## Finding the share of Si replaced by Ge that gives Si (diamond) a target shear modulus

For Si (diamond), we search for the share of Si replaced by Ge that gives a shear modulus of 59.9 GPa within 0.6 GPa, using PBEsol in GPAW 26.7.0. A run is possible at 0, 12.5, 62.5, 87.5 and 100 %, and at no setting in between or beyond.

At 0 %, the first calculation yields 61.2 GPa. A value that is too high at the outermost setting leaves only one direction open. The search therefore tries 12.5 % next and obtains 59.7 GPa. The target, 59.9 GPa, is reached within the tolerance, and the search stops.